For Al5Sb2As3 (C2), I searched for the share of As replaced by P that sets its mean nearest-neighbour distance to 2.463 Å, within 0.004 Å, using PBE in GPAW 26.7.0. The settings available to me were limited to 0, 33.3, 66.7 and 100 %.

At 33.3 %, the result is 2.485 Å. That is too high, and one run does not tell me which way to go, so I tried 0 % next. It gives 2.529 Å. That step went the wrong way, so I tried 100 %, on the other side. It gives 2.452 Å. Since 33.3 % and 100 % bracket the target, the next run is at 66.7 %, in between. It gives 2.463 Å. That is close enough to the target of 2.463 Å, so the search ends after four runs.